At which strain along [111] under uniaxial stress does the density of Sc4Co7Ge6 (Im-3m) come to 7.583 g/cm³, within 0.007 g/cm³? This is determined with LDA in the unnamed code. The accessible settings are limited to -0.8, 0, +0.8 and +1.6 %.

A first run at +1.6 % gives 7.528 g/cm³. The value so far is too low. Since stretching a crystal usually lowers its density, the next setting is +0.8 %, which gives 7.562 g/cm³. A straight line through the last two runs reaches the target at about +0.31 %. The nearest available setting, 0 %, gives 7.596 g/cm³. Neither 0 % nor +0.8 %, which are neighbours among the available settings, gives a result within tolerance, although the target 7.583 g/cm³ lies between their results. Of the two, 0 % is closer, with 7.596 g/cm³. A linear estimate places the target at about +0.31 %.